We determine the pressure for which the mean nearest-neighbour distance of GeO2 (rutile) equals 1.879 Å within 0.001 Å, and we do so by running PBEsol calculations in VASP 6.6.1. Our runs are limited to the settings 0, 4, 8 and 16 GPa.

The search starts at 16 GPa, where the result is 1.859 Å. So far the result is too low. We know that pressure usually brings the atoms closer together. This points to 8 GPa, which yields 1.873 Å.

Drawing a straight line through the last two results, we place the target at about 4.6 GPa. At 4 GPa, the nearest setting we can use, the result is 1.879 Å. This lies within the tolerance of the target, so the search ends after three runs.